AlGa5Sb6 (P3m1): density against biaxial strain in the (11-20) plane

Task: find the biaxial strain in the (11-20) plane at which AlGa5Sb6 (P3m1) has a density of 5.40 g/cm³, within 0.01 g/cm³. The runs use PBEsol in VASP. We can run the calculation at -1.5, -0.75, 0, +0.75 and +1.5 % only.

The calculation at 0 % comes first. It gives 5.34 g/cm³. The value so far is too low. We know that stretching a crystal usually lowers its density. So the next setting is -0.75 %. It gives 5.39 g/cm³. The value lies within the tolerance, so we stop.